Calculations with PET-OMAD-S in UPET 0.3.1 were performed for one candidate at a time, to identify which of 15 crystals of two elements has a Debye temperature of 401.9 K within 10.0 K.

The mean atomic mass of each candidate, known beforehand, is listed below.

```
candidate  structure  mean atomic mass (u)
SiGe           P-6m2                 50.36
AuSb2           Pa-3                146.83
LiMg7          P-6m2                 22.13
SnPb          P4/mmm                162.95
BaIn2         P4/nmm                122.32
LaCu5         P6/mmm                 76.11
HgTe        wurtzite                164.09
CdP4          P2_1/c                 47.26
Hg2Pd         P4/mmm                169.20
CaPt5         P6/mmm                169.25
CdTe       rock salt                120.00
ZnIn            C2/m                 90.10
Ta3Mo4          C2/m                132.38
TaPd5           C2/m                118.84
NaMg2           Cmcm                 23.87
```

Within crystals of two elements, earlier results link a higher mean atomic mass to a lower Debye temperature in most cases. The candidates were chosen on this basis.

Starting with SnPb, the Debye temperature comes out as 108.6 K. Too low. Moving to a lower mean atomic mass, the next candidate is LiMg7 (22.13 u), which yields 400.9 K. With this result within the tolerance, the search is complete. It required two runs.